# A search among crystals that contain boron for a chosen mean nearest-neighbour distance

Among 14 crystals that contain boron, I wanted to find one with a mean nearest-neighbour distance of 2.4551 Å, allowing 0.0400 Å. Rather than calculating all of them, I computed the mean nearest-neighbour distance with LDA in CP2K for one candidate after another. The table below gives the mean atomic mass of every candidate, which was known before the search began.

\begin{tabular}{lr}
\hline
candidate & mean atomic mass (u) \\
\hline
MoB (WC type) & 53.38 \\
Ga2InB3As6 (P3m1) & 61.35 \\
Sc3PbB (Pm-3m) & 70.58 \\
ScB2N3 (P6\_3/mcm) & 18.10 \\
Al2InBP4 (P3m1) & 37.94 \\
B8PN7 (Fmm2) & 13.47 \\
GaBSb2 (P3m1) & 81.01 \\
Sc2BN3 (P-3m1) & 23.79 \\
Al2InBSb4 (P3m1) & 83.33 \\
YNi4B (P6/mmm) & 55.75 \\
AlB5N6 (P-62m) & 13.76 \\
InBSb2 (P-4m2) & 92.29 \\
B2PN (C2/m) & 16.65 \\
B3SbAsP (P3m1) & 43.35 \\
\hline
\end{tabular}

To choose among the candidates, I rely on a trend seen in earlier results for crystals that contain boron: where the mean atomic mass is higher, the mean nearest-neighbour distance is mostly larger as well.

I began with B3SbAsP, for which the mean nearest-neighbour distance comes out as 2.0197 Å. As the value is too low, I went on to Sc3PbB, whose mean atomic mass of 70.58 u is higher. The calculation gives 2.4744 Å. This is the crystal I was looking for, so the search ends here, after two runs.